Which of these 13 crystals that contain selenium reaches a transverse speed of sound of 1.76 km/s, within 0.06 km/s? We find out by running CHGNet 0.3.0 in the chgnet package on one candidate after another. We start from the known mean atomic mass of each candidate:

| candidate | mean atomic mass (u) |
|---|---|
| GeSe (rock salt) | 75.8 |
| Mn2SeSO8 (Amm2) | 29.1 |
| Pb4TeSe3 (Pm-3m) | 149.2 |
| Mg2Cd3Se5 (I-4m2) | 78.1 |
| ZnCd3Se4 (P-43m) | 89.8 |
| NbGaSe2O2 (Cmmm) | 58.8 |
| PbSe (rock salt) | 143.1 |
| Rb2Se (antifluorite) | 83.3 |
| SnSe (rock salt) | 98.8 |
| Cd2SeS (P-4m2) | 84.0 |
| MgSe (rock salt) | 51.6 |
| Ba2Fe2Se2OF2 (I4/mmm) | 66.5 |
| HgSe (zinc blende) | 139.8 |

For crystals that contain selenium, earlier results suggest a simple rule: a higher mean atomic mass mostly means a lower transverse speed of sound. We follow it here.

We begin with Pb4TeSe3, which gives 0.65 km/s. The value is too low. Going to a lower mean atomic mass, the next candidate is GeSe at 75.8 u, giving 1.63 km/s. Drawing a straight line through the two latest results, we expect the target near a mean atomic mass of 66.1 u. We take Ba2Fe2Se2OF2 (66.5 u) and get 1.76 km/s. So this is the crystal we wanted, and the search ends here.